### Mean nearest-neighbour distance of SiC (wurtzite) as a function of shear strain between [1-100] and [11-20], and where it meets the target

At what shear strain between [1-100] and [11-20] does the mean nearest-neighbour distance of SiC (wurtzite) come to 1.8845 Å, within 0.0006 Å? The runs below, done with PBEsol in SIESTA, answer this. Keep in mind that we can run it at 0, +1.5, +3 and +4.5 %, and at no other setting.

The first run was at +1.5 %, with a result of 1.8888 Å. This is above the target, but a single run doesn't show which way to move. A second run at +4.5 % gave 1.8805 Å. Drawing a straight line through the last two results puts the target at roughly +3.1 %. The closest setting I could use was +3 %, and it gave 1.8846 Å. This result is close enough to 1.8845 Å, so no further runs are needed. The search took three runs in total.

The table below lists every run from the steps above, in the order they were done.

| strain (%) | mean nearest-neighbour distance (Å) |
|---|---|
| 1.5 | 1.8888 |
| 4.5 | 1.8805 |
| 3 | 1.8846 |